The search is among 12 crystals of four elements. The target is an effective hole mass of 0.756 mₑ, within 0.020 mₑ. Calculations are made singly, with mBJ in VASP 6.6.1. The crystal structures were relaxed beforehand with PBEsol. This is a different method.

Values of minimum direct gap from earlier calculations are available for all candidates. They are shown here.

| candidate | structure | minimum direct gap (eV) |
|---|---|---|
| Zn3TeSeS | P3m1 | 1.69 |
| AlIn2AsP2 | I-4m2 | 1.78 |
| Ag2H2SeO | Pm | 1.01 |
| Mg2CdSnO4 | Imm2 | 2.81 |
| Al2Ga2InN5 | R3m | 1.90 |
| Cd4TeSeS2 | P3m1 | 1.18 |
| AlBAsN | R3m | 1.46 |
| ZrHfTi2O8 | Imm2 | 3.47 |
| ZrSnPb2O6 | I4mm | 3.70 |
| HfTiPb2O6 | I4/m | 3.09 |
| Zn3Hg2SeS4 | Imm2 | 1.72 |
| AlGaInAs3 | P3m1 | 1.05 |

The choice is guided by earlier results for crystals of four elements. In these, a larger minimum direct gap mostly went with a larger effective hole mass.

First, ZrSnPb2O6 is calculated. The result is 0.785 mₑ. Too high a value is found. Next comes HfTiPb2O6, whose minimum direct gap is smaller, at 3.09 eV. The result is 0.745 mₑ. With this crystal, the search is complete after two runs.